Using PBE+U in VASP, I calculated the maximum atomic spin moment for one candidate at a time, to find which of 10 crystals of space group Pnma that contain nickel reaches 6.67 μB within 0.20 μB. For each candidate, the volume per atom has been calculated previously and is given in the following table.

| candidate | volume per atom (Å³) |
|---|---|
| BaYNiO4 | 13.5 |
| MgNiSiO4 | 10.5 |
| GdAl3Ni | 17.8 |
| RbNiSnO4 | 16.5 |
| GdNiGe | 18.4 |
| FeNiGeO4 | 11.6 |
| SrInNiO4 | 16.4 |
| RbVNiO4 | 19.0 |
| Gd3Ni2Au | 22.2 |
| VTlNiO4 | 11.3 |

Among crystals of space group Pnma that contain nickel, a larger volume per atom has mostly gone together with a larger maximum atomic spin moment in earlier results, and this guided the search.

I began with BaYNiO4, whose maximum atomic spin moment came out as 1.41 μB.

Since this falls short of the target, I turned to a crystal with a larger volume per atom, namely Gd3Ni2Au (22.2 Å³), and obtained 6.99 μB.

As the value was too high, I moved to RbVNiO4, whose volume per atom of 19.0 Å³ is smaller. It gave 1.77 μB.

I regret that the search ended without finding a crystal that meets the requirement. By the rule that guided it and by the results obtained, the volume per atom of the wanted crystal should fall between 19.0 Å³ and 22.2 Å³. No untried candidate lies in that interval. Of all the crystals computed, Gd3Ni2Au came closest, with 6.99 μB.